### Crystals of space group R3 that contain silicon: search by mean nearest-neighbour distance

The task is to find, among 8 crystals of space group R3 that contain silicon, one with a mean nearest-neighbour distance within 0.0200 Å of 2.3454 Å. Each candidate requires a separate PBE calculation in VASP 6.6.1. Values of mean atomic mass, already known for all candidates, are as follows.

| candidate | mean atomic mass (u) |
|---|---|
| ZnCdSi2O6 | 33 |
| HfSi5C6 | 33 |
| MgCdSiGeO6 | 33 |
| Co8Si7Ge | 46 |
| TiSi5C6 | 22 |
| VCo3Si3Ge | 48 |
| Ru8Si7Ge | 67 |
| ZrSi5C6 | 25 |

In earlier results for crystals of space group R3 that contain silicon, the mean nearest-neighbour distance mostly rises with the mean atomic mass: a higher mean atomic mass goes with a larger mean nearest-neighbour distance. The candidates are chosen accordingly. The first run, on MgCdSiGeO6, yields 1.8946 Å. Since the value lies below the target, Ru8Si7Ge is chosen for its higher mean atomic mass of 67 u. It yields 2.4037 Å. The result exceeds the target. The next candidate has a lower mean atomic mass: VCo3Si3Ge (48 u), giving 2.3230 Å. No untried candidate has a mean atomic mass in the interval from 48 u to 67 u, which is where the results and the search rule put the wanted crystal. The search therefore stops here, after three runs. Of the crystals computed, VCo3Si3Ge came closest, with 2.3230 Å.